### Finding the volume per atom that gives InSb (zinc blende) a target band gap

At which volume per atom does the band gap of InSb (zinc blende) come to 1.05 eV, within 0.01 eV? Calculations with PBE0 in the unnamed code answer the question. For this question, the data set offers runs at 33.984, 34.644, 35.272 and 35.275 Å³ and nowhere else.

The search begins at 34.644 Å³, which gives 1.03 eV. Since the value is too low and one run gives no direction, the next run goes to 35.275 Å³. It returns 0.78 eV. Since the result moves away from the target, the next run goes to 33.984 Å³, on the other side. It gives 1.05 eV. The target, 1.05 eV, is reached within the tolerance, and the search stops.